## Matching a set effective hole mass among crystals that contain lead

Target: an effective hole mass of 2.6 mₑ, within 0.1 mₑ, among 12 crystals that contain lead. Calculations run one candidate at a time, with LDA in VASP 6.6.1. Before these runs, all structures were relaxed using r2SCAN.

Earlier calculations give the band gap of every candidate:

| candidate | structure | band gap (eV) |
|---|---|---|
| PbCl2 | Pnma | 3.617 |
| Ti2SnPbO6 | I4mm | 1.038 |
| Sc2SnPbO6 | R3 | 2.256 |
| PbCl2 | P4_2/mnm | 2.817 |
| HfSi2PbO8 | Imm2 | 1.422 |
| Cs2SnPbF6 | P4/mmm | 1.805 |
| PbF2 | P4_12_12 | 4.072 |
| Al2SnPbO6 | R3 | 1.208 |
| Pb2SeS | P3m1 | 1.117 |
| PbBr2 | P4_2/mnm | 2.343 |
| PbH2 | P4_12_12 | 1.275 |
| Tl2SnPbF6 | P4/mmm | 0.754 |

In crystals that contain lead, band gap is a useful guide, since earlier results mostly pair a larger band gap with a larger effective hole mass. PbCl2 (Pnma) is calculated first and gives 2.0 mₑ. To raise the result, the next crystal has a larger band gap: PbF2, at 4.072 eV. Its calculation gives 2.6 mₑ. That matches the target of 2.6 mₑ within the tolerance. Search done after two runs.